## Finding the biaxial strain in the (010) plane at which AlGaAsP (Pmm2) reaches the wanted density

For AlGaAsP (Pmm2), the aim is to find the biaxial strain in the (010) plane at which the density becomes 3.83 g/cm³, within 0.01 g/cm³. This was done with GFN1-xTB, using tblite 0.8.0. I should say that runs are possible at -2.4, -1.2, 0, +1.2 and +2.4 % and at nothing in between.

The first setting tried was 0 %, and it gave 3.79 g/cm³. Up to now the value is too low. It is known that stretching a crystal usually lowers its density. Following that, the search moves on to -1.2 %, where the result is 3.85 g/cm³. The search ends without a setting that meets the tolerance. The target of 3.83 g/cm³ falls between the results for -1.2 % and 0 %, which are neighbours among the available settings, yet neither is close enough. The nearer one is -1.2 %, with 3.85 g/cm³, and a straight line between the two results reaches the target at about -0.8 %.